I wanted to find the biaxial strain in the (111) plane at which the strain normal to the plane of Cu3AsS4 (P-43m) reaches 0.80 %, within 0.20 %, using r2SCAN calculations in VASP. The available settings are limited to -2, -1, +1 and +2 %, and I have no runs at any other value.

I began with a run at +2 %, which gave −1.52 %. At this point the result is too low. I know that a crystal that is stretched in a plane usually gets thinner across it, so the next setting to try is −1 %. It gave 0.76 %. With 0.76 % at −1 %, the target of 0.80 % is met after two runs.